## The band gap of BaSrCd4As4 (P-3m1) and the pressure that delivers it

The question is simple: for which pressure does the band gap of BaSrCd4As4 (P-3m1) come to 0.68 eV, within a margin of 0.01 eV? Calculations with r2SCAN in GPAW supply the answer. Any answer has to come from a short list, since runs are available at 0, 0.5, 1 and 2 GPa and nowhere in between.

The opening run is made at 0 GPa and returns 0.62 eV. The search began at an extreme setting, and the result came out too low. That leaves settings on one side only. Trying 0.5 GPa next gives 0.65 eV.

A linear estimate from the last two runs points to roughly 1.00 GPa, so the next run is at 1 GPa, the nearest available, giving 0.68 eV. That lies within the tolerance, and no further runs are needed.